## Finding the biaxial strain in the (0001) plane that gives PtSe2 (CdI2 type) a chosen density

We look for the biaxial strain in the (0001) plane at which the density of PtSe2 (CdI2 type) reaches 9.84 g/cm³, within 0.01 g/cm³, using PBE+D3(BJ) in VASP. Only the settings 0, +0.5, +1 and +1.5 % are available for runs.

Starting at +1.5 %, the calculation yields 9.78 g/cm³. It is known that stretching a crystal usually lowers its density. As the current value is too low, the search moves to +0.5 % and obtains 9.84 g/cm³. The target of 9.84 g/cm³ is thus met within the tolerance after two runs.